Control of lattice parameter a in ScIn3N4 (Pm-3m) by share of N replaced by C

For ScIn3N4 (Pm-3m), we seek the share of N replaced by C that yields a lattice parameter a of 4.612 Å to within 0.002 Å, by means of PBEsol calculations in GPAW 26.7.0. Runs are available exclusively at 0, 6.25, 12.5 and 25 %, and no intermediate settings were examined.

The first calculation, at 25 %, gives 4.635 Å. With the extreme setting yielding an excessive value in the first run, the remaining candidates all lie on a single side. The subsequent calculation at 6.25 % returns 4.612 Å. Agreement with 4.612 Å is thus achieved within the tolerance, concluding the search after two runs.